Among 9 crystals of space group P-3m1, one with a density of 3.6 g/cm³ is wanted, to within 0.1 g/cm³. The density is obtained for each candidate in turn with PBE, using the unnamed code. Each candidate is listed below together with its mean atomic mass, which is already known.

| candidate | mean atomic mass (u) |
|---|---|
| Al5Cu | 33.08 |
| AlCu5 | 57.45 |
| MgAl2C2 | 20.46 |
| MgZn4O | 50.30 |
| Cs2BaP2 | 93.02 |
| Si2Ge3 | 54.81 |
| Zn5O2 | 51.27 |
| Al6N | 25.13 |
| Si3Sn2 | 64.33 |

For crystals of space group P-3m1, previous results indicate that the mean atomic mass and the density tend to rise together, a higher mean atomic mass mostly accompanying a higher density. The next candidate is chosen with this in mind. The first candidate is AlCu5, with a density of 7.6 g/cm³. Since the result exceeds the target, MgAl2C2 is chosen next for its lower mean atomic mass of 20.46 u. Its value is 2.9 g/cm³. The last two results, taken on a straight line, point to a mean atomic mass of about 25.97 u. Of those still untried, Al6N (25.13 u) lies closest, and it gives 2.9 g/cm³. Too low, so the search moves to a higher mean atomic mass. Al5Cu, at 33.08 u, yields 3.5 g/cm³. This crystal matches the target within the tolerance and is the one sought.